## Finding the share of Zn replaced by Cd that gives ZnO (wurtzite) a chosen band gap

Goal of this search: a band gap of 4.9 eV for ZnO (wurtzite), with a tolerance of 0.1 eV. The setting varied is share of Zn replaced by Cd. Calculations use CAM-B3LYP in VASP. Each crystal structure was first relaxed with r2SCAN, then used in these calculations. Each run must use one of the listed settings. These are 0, 33.3, 66.7, 83.3 and 100 %.

Run one is at 66.7 %. It yields 4.3 eV. The result is too low. One run says nothing about direction. So 33.3 % is tried. The result is 4.9 eV. This is within the tolerance. The search ends.